**Search for a target shear modulus among crystals of space group P-3m1**

Among 12 crystals of space group P-3m1, one with a shear modulus of 69 GPa, to within 5 GPa, is sought. Each candidate is calculated in turn with PET-OMat-S in UPET. For each candidate, the formation energy is known from earlier calculations:

| candidate | formation energy (eV/atom) |
|---|---|
| Al6Co2CuIr3 | -0.71 |
| Sc2ZrN3 | -1.96 |
| MnCrBi2 | 0.30 |
| Cr2Si | -0.16 |
| AlWN2 | -0.68 |
| Ta2NbP3 | -0.47 |
| Zr3Al2W3C4 | -0.43 |
| Ta2NbCo9 | -0.21 |
| MgPb2Te2Se | -0.60 |
| In3CuAu2Sn6 | -0.03 |
| Al3Fe2Ni | -0.46 |
| TiVN2 | -1.40 |

Earlier results for crystals of space group P-3m1 show that those with a higher formation energy mostly have a lower shear modulus. This trend guided the choice of candidates.

For Zr3Al2W3C4, the first candidate, the shear modulus comes out as 109 GPa. Too high, so the search moves to a higher formation energy. In3CuAu2Sn6, with -0.03 eV/atom, gives 8 GPa. Linear estimation places the target at a formation energy near -0.27 eV/atom. Among the candidates left, Ta2NbCo9 lies nearest, at -0.21 eV/atom, and its result is 117 GPa. By a straight line through the two latest results, the target lies near a formation energy of -0.13 eV/atom. The nearest remaining candidate is Cr2Si, with -0.16 eV/atom, which gives 70 GPa. This is the crystal that was looked for, and the search ends.